# Matching a wanted ionisation energy within a set of films that contain oxygen

To find a crystal with an ionisation energy of 6.73 eV, within 0.06 eV, among 10 films that contain oxygen, we calculate the ionisation energy of the candidates one by one, with PBEsol+D3(BJ) in Quantum ESPRESSO 7.5. The geometry of each crystal comes from an earlier relaxation with PBEsol.

The following table lists the band gap for each candidate, taken from earlier calculations.

| candidate | crystal structure | film | band gap (eV) |
|---|---|---|---|
| InHO2(100) | Pmn2_1 | 9.9 Å | 1.7 |
| K2SeCl2O5(010) | – | 11 Å, Se at the surface | 2.4 |
| GeO2(001) | P4_12_12 | 5.4 Å | 2.0 |
| In2O3(0001) | R-3c | 7.3 Å | 1.6 |
| ZnCdO2(11-20) | P3m1 | 10.1 Å | 0.7 |
| K2SCl2O5(010) | – | 11 Å, S at the surface | 3.5 |
| SiGeO4(001) | P2_1/c | 9.3 Å | 2.6 |
| Cs2O(001) | Pnnm | 10.5 Å | 0.4 |
| KClO3(010) | – | 11 Å, O at the surface | 5.1 |
| SnO2(001) | rutile | 8.0 Å | 0.6 |

Among films that contain oxygen, a larger band gap has mostly gone with a higher ionisation energy in earlier results. We use this to decide which candidate to try. We start with GeO2(001), which gives 8.05 eV. Since the value is too high, we pick a candidate with a smaller band gap. That is ZnCdO2(11-20), at 0.7 eV, which yields 5.77 eV. If we draw a straight line through the last two results, the target falls at a band gap of roughly 1.2 eV. The closest candidate left is In2O3(0001), at 1.6 eV, which yields 6.73 eV. This is the crystal we were looking for, and the search ends here.